The aim is to find the share of Se replaced by S at which the lattice parameter b of CrGe2Se3 (Immm) reaches 5.2896 Å, within 0.0100 Å. Calculations with PBEsol in VASP 6.6.1 are used to answer this. Runs can be carried out at 0, 33.3, 66.7 and 100 %, and at no other settings.

A first calculation is made at 0 % and gives 5.4614 Å. Because the opening run at the extreme end of the range already produced a value above the target, the search could move in one direction only. At 66.7 % the result was 5.2958 Å. The result is close enough to the target value of 5.2896 Å, so the search ends after two runs.